Which share of Ga replaced by Al gives GaPO4 (P3_121) the wanted formation energy

The goal is the share of Ga replaced by Al that brings the formation energy of GaPO4 (P3_121) to -2.3479 eV/atom, with a tolerance of 0.0300 eV/atom. The runs use SevenNet-0 in SevenNet. Only the settings 0, 33.3, 66.7 and 100 % are available for runs.

The first run, at 100 %, gives -2.6956 eV/atom. Because the first run already sits at an extreme setting and its value is too low, the search can only move in one direction. The next run takes 66.7 % and yields -2.5170 eV/atom. The last two runs, joined by a straight line, point to roughly 35 %. At 33.3 %, the nearest available setting, the result is -2.3388 eV/atom. That is within the tolerance, which ends the search after three runs.